Which of 9 crystals of space group Pm has a mean nearest-neighbour distance of 2.735 Å within 0.030 Å? To answer this, candidates were calculated one after another using PBEsol as implemented in VASP 6.6.1.

For all candidates, the mean atomic mass is available beforehand, as listed below.

| candidate | mean atomic mass (u) |
|---|---|
| Mg2ZnAl2Si3N8 | 22.77 |
| K2IClO6 | 33.65 |
| TaNbW2Te8 | 138.53 |
| Cd4Te3Se | 113.93 |
| PdPt3Ge4 | 122.77 |
| Al7BSb4As4 | 61.65 |
| HfSiC2 | 57.65 |
| MgHg5Se3S3 | 113.36 |
| TiPt3Si3Ge | 98.75 |

For crystals of space group Pm, earlier calculations indicate that the mean nearest-neighbour distance is mostly larger where the mean atomic mass is higher. This relation informed the order in which candidates were examined. Starting with PdPt3Ge4, the calculated mean nearest-neighbour distance is 2.486 Å. The result is under the target, so we moved to TaNbW2Te8, a crystal with a higher mean atomic mass (138.53 u). Its value is 2.752 Å. This is the crystal sought, identified after two runs.